## The density of HfNb3N4 (Imm2) as a function of biaxial strain in the (100) plane

A series of PBEsol calculations in VASP 6.6.1 was undertaken to establish the biaxial strain in the (100) plane at which the density of HfNb3N4 (Imm2) lies within 0.02 g/cm³ of 10.03 g/cm³. Runs are possible at 0, +1, +2 and +3 % and at no other settings.

The initial run was made at +3 % and produced 9.61 g/cm³. Because stretching a crystal usually lowers its density, a value that is too low indicates which side of the range to pursue. The run at +2 % was chosen on that basis and yields 9.75 g/cm³. A linear estimate from the last two results places the target at about 0.0 %. The run was made at 0 %, the closest setting available, and yielded 10.02 g/cm³. The tolerance is met, and the search is accordingly closed.